# Choosing from films that contain sulfur on the basis of surface energy

Candidates are drawn from 8 films that contain sulfur, and for each in turn the surface energy is calculated with r2SCAN in GPAW. The aim is a value of 0.196 J/m², within 0.020 J/m².

The table below lists the mean nearest-neighbour distance for each candidate, taken from earlier calculations.

| candidate | crystal structure | film | mean nearest-neighbour distance (Å) |
|---|---|---|---|
| K2S(111) | antifluorite | 8.6 Å | 3.196 |
| BaS(001) | rock salt | 12.9 Å | 3.154 |
| ZnS(110) | zinc blende | 7.6 Å | 2.269 |
| BaSnS2(010) | P2_1/c | 12.5 Å | 2.695 |
| NaCrS2(11-20) | R-3m | 5.3 Å | 2.415 |
| GaCuS2(110) | I-42d | 5.6 Å | 2.240 |
| Cd2HgTeS2(11-20) | P3m1 | 4.3 Å | 2.521 |
| KCrS2(11-20) | R-3m | 7.2 Å | 2.532 |

The choice is guided by earlier results for films that contain sulfur, in which a larger mean nearest-neighbour distance is mostly accompanied by a lower surface energy.

The first candidate is Cd2HgTeS2(11-20), with a surface energy of 0.229 J/m².

The result exceeds the target. The next candidate is therefore KCrS2(11-20), whose mean nearest-neighbour distance is larger at 2.532 Å, and it yields 0.658 J/m².

The value for KCrS2(11-20) departs from the target rather than approaching it, so the mean nearest-neighbour distance is only a partial guide. With the result above the target, BaS(001) follows, having a mean nearest-neighbour distance of 3.154 Å, which is larger. Its result is 0.367 J/m².

With the result above the target, K2S(111) follows, having a mean nearest-neighbour distance of 3.196 Å, which is larger. Its result is 0.203 J/m².

The result falls within the tolerance of the target, so this is the crystal being sought.